We search 9 films that contain silver for a surface energy of 1.266 J/m², allowing 0.030 J/m². The surface energy of each candidate is computed separately with EAM in LAMMPS. For each candidate, the mean nearest-neighbour distance is known from earlier calculations and is shown below.

```
candidate,crystal structure,film,mean nearest-neighbour distance (Å)
CoCuAg2(100),Ama2,6.5 Å,2.607
CoCuAg(010),P2_1/m,5.4 Å,2.514
Ag2Au3(001),Immm,7.2 Å,2.787
NiAg3(110),P4/mmm,6.0 Å,2.662
AlCu2Ag2(11-20),R3m,5.6 Å,2.600
Al2CuAg(110),P4mm,7.9 Å,2.696
AgPt(11-20),WC type,7.0 Å,2.637
Ag2Au(0001),CdI2 type,14.5 Å,2.853
Cu6Ag(001),C2/m,11.5 Å,2.541
```

Candidates are chosen using a trend seen in earlier results for films that contain silver. Those with a larger mean nearest-neighbour distance mostly show a lower surface energy. First, Cu6Ag(001): the result is 1.650 J/m². The result exceeds the target. We move to a larger mean nearest-neighbour distance and take NiAg3(110) (2.662 Å), which yields 1.040 J/m². The straight line through the last two results reaches the target at a mean nearest-neighbour distance of about 2.617 Å. Next is CoCuAg2(100), whose mean nearest-neighbour distance of 2.607 Å is nearest, and the result is 1.117 J/m². This is too low, so the next candidate has a smaller mean nearest-neighbour distance: AlCu2Ag2(11-20), with 2.600 Å. It gives 1.265 J/m². With this, the crystal that was looked for is found.